A maximum zone-centre phonon frequency without LO shift of 2683.10 cm⁻¹, within 20.00 cm⁻¹, is sought among 10 crystals that contain caesium. For this purpose, the candidates are calculated individually with VASP at the PBE level.

The following table lists the volume per atom of the candidates as determined in earlier calculations.

```
candidate         structure  volume per atom (Å³)
Cs2NaMoF6             Fm-3m                18.165
CsBaI3     cubic perovskite                62.528
Cs3BrCl2              P-3m1                39.029
Cs2HfCl6              Fm-3m                34.271
Cs2Rb2PBr              R-3m                51.560
CsLi6BiO6              R-3m                11.555
Cs2TaNbS6             Fm-3m                24.033
CsRbVF6               F-43m                20.139
CsNaI2                P-3m1                46.166
CsAsH2O4               P2_1                17.045
```

Candidates were chosen with reference to earlier results for crystals that contain caesium, which show that a larger volume per atom mostly goes with a lower maximum zone-centre phonon frequency without LO shift.

1. A first calculation is performed for CsRbVF6 and yields a maximum zone-centre phonon frequency without LO shift of 578.17 cm⁻¹.
2. A crystal with a smaller volume per atom is required because the result lies below the target. CsAsH2O4, with a volume per atom of 17.045 Å³, is calculated next and gives 2677.90 cm⁻¹.

This is within the tolerance of the target, 2683.10 cm⁻¹, and this crystal is therefore identified as the one sought. The search ended after two runs.